### Tuning the formation energy of ZnSiAs2 (I-42d) by share of As replaced by Sb

For ZnSiAs2 (I-42d) I looked for the share of As replaced by Sb that gives a formation energy of -0.02 eV/atom, accepting a deviation of up to 0.01 eV/atom. The calculations were done with r2SCAN in the unnamed code. Only the following settings can be run: 0, 25, 50, 75 and 100 %.

A first calculation at 25 % yields -0.20 eV/atom. This is below the target, but one run alone does not show the trend. The second run, at 50 %, gives -0.12 eV/atom. A straight line through the last two runs reaches the target at about 81 %. The nearest available setting is 75 %, which gives -0.07 eV/atom. A linear estimate from the last two points puts the target near 100 %. I ran the closest setting, 100 %, and got -0.02 eV/atom. The result is within tolerance of the target, so no further runs are needed. Total: four runs.

The complete run log, in order of execution, is as follows.

| share replaced (%) | formation energy (eV/atom) |
|---|---|
| 25 | -0.20 |
| 50 | -0.12 |
| 75 | -0.07 |
| 100 | -0.02 |